Choice of the share of Pd replaced by Ag for a given lattice parameter c of Co5Pd2 (R-3m)

Calculations with MACE-MPA-0 in MACE are used to find at which share of Pd replaced by Ag the lattice parameter c of Co5Pd2 (R-3m) comes to 14.618 Å, within 0.030 Å. The choice of setting is limited to 0, 25, 50, 75 and 100 %.

The search begins at 100 %, which gives 15.200 Å. The first run was at an end of the available range, and the result came out too high. This leaves settings on one side only. The next choice is 50 %, which gives 14.895 Å.

A straight line through the last two runs reaches the target at about 5 %. The nearest available setting is 0 %. It gives 14.628 Å. This is within the tolerance, so the search ends.